**Tuning the density of ZnAlAsS (R3m) by share of As replaced by P**

Target: a density of 3.701 g/cm³ for ZnAlAsS (R3m), within 0.030 g/cm³. Setting: share of As replaced by P. Method: PBEsol in VASP 6.6.1. Calculations are available only at 0, 33.3, 66.7 and 100 %.

The first run, at 100 %, gives 3.253 g/cm³. The search began at an end of the available settings. That result falls short of the target. The next candidate is 66.7 %, on the only side left. It yields 3.487 g/cm³.

The last two runs suggest, by a straight line, about 36 %. The closest setting we can use is 33.3 %. It yields 3.710 g/cm³. This value is close enough to 3.701 g/cm³. The search is complete after three runs.